At which biaxial strain in its plane does GeBiSbTe4 (single layer) have a band gap of 0.30 eV? Tolerance 0.01 eV. Runs use PBEsol in GPAW. Settings are limited to -0.5, 0, +0.5 and +1 %. Other values cannot be run.

Run 1, at 0 %, gives 0.35 eV.

Too high. One run does not show which way to go. Second run at +0.5 %: 0.30 eV. This is within the tolerance of the target. The search ends.